# Finding the strain along [010] under uniaxial stress that gives Mn2Fe3 (Fmmm) a target volume per atom

The question here is at which strain along [010] under uniaxial stress the volume per atom of Mn2Fe3 (Fmmm) reaches 11.30 Å³, within 0.01 Å³. We answer it with PET-OMat-S calculations in UPET 0.3.1. The set of settings that can be run is fixed to -2.4, -1.2, 0, +1.2 and +2.4 %.

The first run, at -1.2 %, gives 11.24 Å³.

The current result is too low. It is known that stretching a crystal usually gives it more volume, so the search continues with +1.2 %. This gives 11.36 Å³.

Drawing a straight line through the last two points puts the target near 0.0 %. We run at 0 %, the closest setting we can use, and get 11.30 Å³.

Since the value is within the tolerance, the workflow stops at this point.

The runs described above are collected below in the order they were made.

| strain (%) | volume per atom (Å³) |
|---|---|
| -1.2 | 11.24 |
| 1.2 | 11.36 |
| 0 | 11.30 |